For SiC (zinc blende), the aim is to find the biaxial strain in the (110) plane at which the strain normal to the plane comes to 0.522 % within 0.090 %. Calculations with PBE+D4, carried out in CP2K, settle the matter. Runs are possible at no settings other than -3, -1.5, +1.5 and +3 %, so the question can be answered only to within the spacing of this set.

The search opens with a run at +3 %, which gives -0.698 %. It is known that a crystal that is stretched in a plane usually gets thinner across it. With the current value too low, this fixes the side on which the search must continue, and the run with -1.5 % returned 0.468 %. This meets the target 0.522 % within the tolerance, which concludes the search after two runs.